Identification of a crystal with a given bulk modulus among crystals of space group Cm

Calculations with PBE in the unnamed code are used to find, among 13 crystals of space group Cm, one with a bulk modulus of 48 GPa within 3 GPa. Each calculation treats a single candidate.

For each candidate, the table below gives the volume per atom obtained in previous calculations.

| candidate | volume per atom (Å³) |
|---|---|
| Mg2ZnCdO4 | 13.314 |
| Al2GaB3P6 | 16.161 |
| GaInP2 | 23.519 |
| Al4SbAs2P | 24.325 |
| GaInN2 | 13.811 |
| Al3Ga3Sb2As4 | 25.620 |
| Al3GaSbAs2P | 24.370 |
| AlGaIn2AsP3 | 24.134 |
| Cd6TeSe2S3 | 28.807 |
| Al4In2As5P | 24.812 |
| YAlInN3 | 14.646 |
| AlGa4InN6 | 12.201 |
| Ga2AsP | 22.222 |

The selection relies on a trend found earlier for crystals of space group Cm: a larger volume per atom mostly accompanies a lower bulk modulus.

For Al2GaB3P6, the first candidate, the calculation gives 102 GPa.

Too high a result calls for a larger volume per atom. The candidate AlGaIn2AsP3, at 24.134 Å³, gives 65 GPa.

The last two results, connected by a straight line, point to a volume per atom of about 27.797 Å³. The next candidate is therefore Cd6TeSe2S3, whose volume per atom of 28.807 Å³ is closest. Its result is 46 GPa.

Since this crystal matches the target of 48 GPa, the search concludes with it.